Worked example: which of the crystals that contain aluminium has the wanted minimum direct gap

The task is to find, among 10 crystals that contain aluminium, a crystal with a minimum direct gap of 0.35 eV, within 0.06 eV. The minimum direct gap is computed for one candidate after another, using AM05 in Elk 10.4.9. The crystal structures were relaxed beforehand with r2SCAN.

We already have the mean atomic mass for each crystal. It is shown in the table.

| candidate | structure | mean atomic mass (u) |
|---|---|---|
| GaAlSb2 | P3m1 | 85.1 |
| AlP | P4_2/mnm | 29.0 |
| AlP | zinc blende | 29.0 |
| Al3SbAs2 | P3m1 | 58.8 |
| Mg2AlAgSe4 | I-42m | 62.4 |
| GaAlAs2 | P3m1 | 61.6 |
| Al2AsP | Pmn2_1 | 40.0 |
| AlAs | zinc blende | 51.0 |
| AlAgTe2 | P-4m2 | 97.5 |
| AlGa2Sb3 | I-4m2 | 88.6 |

Among crystals that contain aluminium, a higher mean atomic mass mostly goes with a smaller minimum direct gap. This is known from earlier results. It helps us choose the next candidate. Step 1: calculate AlAs. The result is 1.96 eV. The last result lies above the target. We pick AlGa2Sb3, since its mean atomic mass of 88.6 u is higher. Its result is 0.36 eV. The result agrees with the target 0.35 eV within the tolerance. The search ends with this crystal after two runs.